**Screening crystals of four elements for a wanted mean nearest-neighbour distance**

The question here is which of 14 crystals of four elements has a mean nearest-neighbour distance of 1.7301 Å, within 0.0400 Å. We calculate the mean nearest-neighbour distance for one candidate at a time with PBE in GPAW. For each candidate the mean atomic mass is already available:

```
candidate,structure,mean atomic mass (u)
ZrHfTi2O8,I-4,41.12
Zr2NbCN2,P-3m1,52.56
CaGaSiH,P3m1,34.72
Cs2InAgBr6,Fm-3m,96.79
HfGeN2O,Cm,59.03
Cu4AgAs3S4,Pm,59.59
Hf2MnZnO6,R3,57.33
Cs2Cd2Br3Cl3,P-6m2,83.67
HfCo2MoSi2,Pmc2_1,74.75
BaCaTi2O6,Fm-3m,36.91
NiPd5Si2Ge,Amm2,79.95
LaTaGe2O8,I-4m2,49.43
Ni3PtSi2Ge2,Pm,71.57
MgHfSi2O7,C2,33.72
```

To choose among the candidates, we lean on earlier results for crystals of four elements. In those, a higher mean atomic mass mostly came with a larger mean nearest-neighbour distance.

First up is HfGeN2O, with a mean nearest-neighbour distance of 1.8718 Å. The result is above the target, so we move to a lower mean atomic mass and try Zr2NbCN2, at 52.56 u. It gives 2.2687 Å. Zr2NbCN2 does not follow the rule of thumb: its result moved away from the target. So the mean atomic mass is not everything, and we continue. To bring the value down, we choose a crystal with a lower mean atomic mass, namely MgHfSi2O7 (33.72 u). The result is 1.7255 Å. The result falls inside the tolerance, so this crystal is the one we were after.